Calculations with SevenNet-0 in SevenNet are used to find the biaxial strain in the (001) plane at which the mean nearest-neighbour distance of Ti3Fe5 (Im-3m) comes to 2.531 Å, allowing a deviation of 0.001 Å. The available settings are restricted to -3, -2, -1 and 0 %, and no intermediate values can be computed.

The initial run is made at 0 %. It gives 2.536 Å.

The value obtained so far is too high. Since stretching a crystal usually moves its atoms apart, the next run is made at -1 %, which gives 2.531 Å.

It agrees with the target of 2.531 Å within the tolerance, which concludes the search.